At which biaxial strain in the (0001) plane does the mean nearest-neighbour distance of W2TeSe3 (P3m1) come to 2.583 Å? The tolerance is 0.002 Å. To answer this, I ran r2SCAN+rVV10 calculations in the unnamed plane-wave code. Results can be computed for -3, -1.5, 0, +1.5 and +3 %, but not for any other setting.

A first run is made at 0 %. It gives 2.566 Å.

So far the result is too low. Since stretching a crystal usually moves its atoms apart, the next setting should be +1.5 %. The run with +1.5 % gives 2.577 Å.

The last two runs define a straight line. This line reaches the target at roughly +2.3 %. The run at the nearest setting, +3 %, gives 2.588 Å.

The settings +1.5 % and +3 % are neighbours. The target of 2.583 Å lies between their results. Neither result is within the tolerance. The closest one is +3 %, with 2.588 Å. A straight line between the two results reaches the target at about +2.3 %.